At which biaxial strain in the (100) plane does the mean nearest-neighbour distance of BeCl2 (Ibam) reach 2.034 Å, within 0.001 Å? Calculations with r2SCAN+D3(BJ) in VASP answer this. Results can be obtained at -2, -1, 0, +1 and +2 % only.

A first calculation at 0 % yields 2.026 Å. So far the value is too low. It is known that stretching a crystal usually moves its atoms apart. This points to +1 % as the next setting. The result is 2.030 Å. Joined by a straight line, the last two runs reach the target at about +2.0 %. So the next run is at +2 %, the nearest setting available. It gives 2.034 Å. The result is close enough to the target. No further runs are needed.